Our goal is a surface energy of 0.41 J/m², within 0.10 J/m², among 12 films with (10-10) faces. We compute the surface energy of one candidate after another with PET-OMat-S in UPET. From earlier calculations, each candidate has the following mean nearest-neighbour distance:

\begin{tabular}{lrrr}
\hline
candidate & crystal structure & film & mean nearest-neighbour distance (Å) \\
\hline
Os(10-10) & hcp & 11.8 Å & 2.668 \\
Ta2NbN3(10-10) & P-62m & 13.5 Å & 2.069 \\
ZnCo(10-10) & NiAs type & 4.5 Å & 2.390 \\
Mg2Zn(10-10) & P-62m & 4.6 Å & 2.811 \\
RbC8(10-10) & P6/mmm & 12.9 Å & 1.618 \\
Co3IrRu2(10-10) & P-3m1 & 9.1 Å & 2.484 \\
K3I2Br(10-10) & P-3m1 & 8.6 Å & 3.309 \\
Mg2Zn3CdO6(10-10) & P31m & 9.9 Å & 1.968 \\
Mn3CdTe4(10-10) & P-3m1 & 3.7 Å & 2.814 \\
InAg3(10-10) & P-3m1 & 7.8 Å & 2.901 \\
NbS(10-10) & NiAs type & 8.5 Å & 2.468 \\
ZnO(10-10) & wurtzite & 11.4 Å & 1.946 \\
\hline
\end{tabular}

Earlier results for films with (10-10) faces show that those with a larger mean nearest-neighbour distance mostly have a lower surface energy. We use this to guide the choice.

We begin the search with Mg2Zn3CdO6(10-10) and obtain 1.07 J/m². The value is too high. Next comes ZnCo(10-10), whose mean nearest-neighbour distance of 2.390 Å is larger, and it gives 1.12 J/m². The value for ZnCo(10-10) departs from the target, against expectation. We keep in mind that the mean nearest-neighbour distance is only a guide, and go on. We need a lower value, so we choose Os(10-10), with a larger mean nearest-neighbour distance of 2.668 Å. Its result is 3.26 J/m². The result for Os(10-10) moves away from the target, against the rule of thumb, so the mean nearest-neighbour distance does not decide everything. We need a lower value, so we choose InAg3(10-10), with a larger mean nearest-neighbour distance of 2.901 Å. Its result is 0.44 J/m². The result lies within the tolerance of the target, which makes this the crystal we seek.